The question here is which of the 16 crystals that contain cobalt comes to a volume per atom of 11.514 Å³, to within 0.100 Å³. Calculations are done one candidate at a time, with PBEsol in VASP 6.6.1.

Known values of mean atomic mass for all candidates:

```
candidate,structure,mean atomic mass (u)
KCeCo2O6,P4/mmm,39.3
CoNi6IrSi8,Pm,51.7
Co2NiCu4Ir,P4/mmm,77.9
Co3RuSi8,C2/m,41.9
CoNi2Pt3Si3,I-4m2,94.0
Co8NiMo,P3m1,62.6
Co2Ru,P-3m1,73.0
Co2RhRu,P3m1,80.5
CoRh,P4/mmm,80.9
Al3Co4Ge,Pmmm,48.7
TaNb2Co3SiGe2,Amm2,79.7
FeCo8Ni,P3m1,58.6
Mn3Co3Pd,R3,64.0
TaCoRuMo,Pmmm,109.2
Mn3Fe8Co,R32,55.9
TaCo4Ir2W,Amm2,123.1
```

Earlier work on crystals that contain cobalt suggests that their mean atomic masses and volumes per atom mostly rise together, a higher mean atomic mass going with a larger volume per atom. That guided the selection here. The first candidate is KCeCo2O6, with a volume per atom of 10.533 Å³. With the result too low, the next choice is Mn3Fe8Co, which has a higher mean atomic mass (55.9 u). The calculation gives 9.914 Å³. Against expectation, Mn3Fe8Co took the result away from the target. Clearly more than mean atomic mass is involved. The search proceeds with the remaining candidates. To bring the value up, a candidate with a higher mean atomic mass is needed. CoRh, whose mean atomic mass is 80.9 u, gives 11.971 Å³. On a linear estimate the target corresponds to a mean atomic mass of about 75.3 u. Among those left, Co2Ru lies closest with 73.0 u. Its result is 11.486 Å³. As this is close enough to the target of 11.514 Å³, no further crystals were examined.